Calculations with HSE06+D3(BJ)-ATM in the unnamed code determine the pressure at which MgZn2Cd2S5 (R3m) has a minimum direct gap of 2.685 eV, to within 0.010 eV. All crystal structures come from a prior relaxation with PBE. Runs are available only at 0, 2, 4 and 6 GPa.

The first run, at 0 GPa, gives 2.602 eV. The first run used the setting at one end of the range, and its value came out too low. That leaves only the settings on one side, so 2 GPa is tried next. It gives 2.692 eV. The result lies within tolerance. Total: two runs.